The question here is at which pressure the lattice parameter c of FeRu (Cmmm) reaches 4.2073 Å, within 0.0040 Å. I answered it with PBE calculations in VASP. Keep in mind that we can run it at 0, 4, 8, 12 and 16 GPa, and at no other setting.

The first run was at 0 GPa, with a result of 4.2313 Å. Up to now the value is too high. It is known that pressure usually shortens the lattice parameters. Following that, the search moves on to 8 GPa, where the result is 4.1866 Å. Going by a straight line through the last two points, the target should be reached near 4.3 GPa. The nearest available setting, 4 GPa, gave 4.2082 Å. With 4.2082 Å at 4 GPa, the target is met. In all, this took three runs.